### Volume per atom of Si5Ge3Sn3C5 (P3m1) as a function of strain along [1-100] under uniaxial stress

Which strain along [1-100] under uniaxial stress gives Si5Ge3Sn3C5 (P3m1) a volume per atom of 16.501 Å³, within 0.010 Å³? Runs with rev-vdW-DF2 in VASP 6.6.1 settle it. The search is limited to -1, 0, +1 and +2 %, as runs at other settings are not possible.

First run: 0 %, result 16.422 Å³. So far the result is too low. Because stretching a crystal usually gives it more volume, the search moves to +1 %, which gives 16.497 Å³. This meets the target of 16.501 Å³ within the tolerance, and the search ends after two runs.